Which of 13 crystals of space group R-3m had a density of 2.96 g/cm³, to within 0.20 g/cm³, was determined by calculating one candidate at a time with PBE in the unnamed plane-wave code. The candidates and their known values of mean atomic mass were as follows.

| candidate | mean atomic mass (u) |
|---|---|
| NbSnSb3 | 115.38 |
| BaY3Si | 86.43 |
| Hf3SnS4 | 97.80 |
| Be3S2 | 18.23 |
| LuY3O2 | 78.95 |
| HfSn3S8 | 65.92 |
| RbNaP3 | 40.28 |
| MgCdSe2 | 73.66 |
| TaH4 | 37.00 |
| W3Sn2P | 136.65 |
| SiSn4 | 100.58 |
| B2P3 | 22.91 |
| Y3Se2 | 84.93 |

Earlier results for crystals of space group R-3m had shown that those with a higher mean atomic mass mostly had a higher density. This guided the choice of candidates.

The first candidate, LuY3O2, gave a density of 5.61 g/cm³. The value lay above the target. TaH4, with a lower mean atomic mass of 37.00 u, was calculated next and gave 6.72 g/cm³. The result for TaH4 moved away from the target, against the rule of thumb, so the mean atomic mass was not all that counted. The search went on. A result that high called for a lower mean atomic mass. The next candidate, Be3S2, with a mean atomic mass of 18.23 u, gave 2.44 g/cm³. A linear estimate through the last two results suggested a mean atomic mass near 20.51 u. The nearest remaining candidate, B2P3 at 22.91 u, yielded 2.96 g/cm³. With this result, the crystal that had been sought was found after four runs.